The biaxial strain in the (001) plane that gives Ni6Ir2Si7Ge (Pm) a chosen density

For Ni6Ir2Si7Ge (Pm), the aim is to locate the biaxial strain in the (001) plane at which the density equals 8.262 g/cm³ within 0.007 g/cm³. The runs below were done with PBEsol in VASP 6.6.1. For this question the available runs cover -1, -0.5, 0, +0.5 and +1 % only.

At +1 %, the starting point, the calculation yields 8.176 g/cm³. The value so far is too low, and since stretching a crystal usually lowers its density, the next setting to try is +0.5 %, which gives 8.212 g/cm³. A linear estimate from the last two results puts the target near −0.19 %, so the next run is at 0 %, the closest setting available, and gives 8.249 g/cm³.

Still short of the target after a step in the right direction, the next run goes on to −1 % and gives 8.322 g/cm³. With the target bracketed by the runs at −1 % and 0 %, a setting in between, −0.5 %, is chosen, and it yields 8.285 g/cm³. This search does not end in a match. The results for the neighbouring settings −0.5 % and 0 % lie on either side of the target of 8.262 g/cm³, each outside the tolerance. The nearer is 0 % at 8.249 g/cm³. By linear interpolation, the target corresponds to about −0.18 %.